Using PBEsol in SIESTA, we search for the biaxial strain in the (001) plane that gives Ga2In2SbAs3 (Cm) a mean nearest-neighbour distance of 2.534 Å, within a tolerance of 0.002 Å. Calculations can be done at -4.5, -3, -1.5 and 0 % and at no other settings.

The first run, at 0 %, gives 2.549 Å.

The current value is too high. From physics, stretching a crystal usually moves its atoms apart, so the search moves on to -1.5 %. The result is 2.533 Å.

That is within the tolerance, so the search ends here after two runs.